Which of 17 crystals that contain oxygen has a volume per atom of 20.0 Å³, to within 0.2 Å³, is determined by calculating one candidate after another with PBEsol in VASP 6.6.1. The table below summarizes the mean atomic mass of each candidate, which does not need to be calculated.

```
candidate   structure  mean atomic mass (u)
VInO4            C2/m                  38.3
ScSbO3            R3m                  42.9
Ca3MgO4        P4/mmm                  26.1
La2Si3N4O3    P-42_1m                  38.8
TiOF             R-3m                  27.6
AlPO4            Pnma                  20.3
KGdCo2O6       P4/mmm                  41.0
NiAsO3           R-3c                  36.3
TiO2           rutile                  26.6
SrZrO3           R-3c                  45.4
MgSiO3         P2_1/c                  20.1
ZrCdO3            R32                  50.3
Mg5ZnO6        P4/mmm                  23.6
Zr3Hf2O10        R-3m                  52.7
Ce2InO2        I4/mmm                  85.4
MoO3           P6/mmm                  36.0
HfTiTa2O8        Immm                  59.7
```

The choice of the next candidate was guided by earlier results for crystals that contain oxygen, according to which the volume per atom mostly rises with the mean atomic mass.

The calculation for AlPO4, chosen as the first candidate, gives 9.9 Å³. Since the value is too low, the search moves to a higher mean atomic mass. For HfTiTa2O8, with 59.7 u, 11.6 Å³ is obtained. This result is too low, so a crystal with a higher mean atomic mass is taken next: Ce2InO2, with a mean atomic mass of 85.4 u. It gives 20.1 Å³. This crystal is thus the one sought, and no further candidates were calculated. In total, three runs were made.